### Tuning the mean nearest-neighbour distance of AlNi2AuSb2 (R3m) by biaxial strain in the (0001) plane

Target: a mean nearest-neighbour distance of 2.520 Å for AlNi2AuSb2 (R3m), within 0.002 Å. Setting varied: biaxial strain in the (0001) plane. Method: PBEsol in VASP. Values are available at -3.6, -2.4, -1.2 and 0 %. Other settings have no entries.

We start at 0 %. This gives 2.535 Å. Because stretching a crystal usually moves its atoms apart, a value that is too high calls for a move to -2.4 %. The run with -2.4 % gives 2.520 Å. The target is met within the tolerance. The search ends after two runs.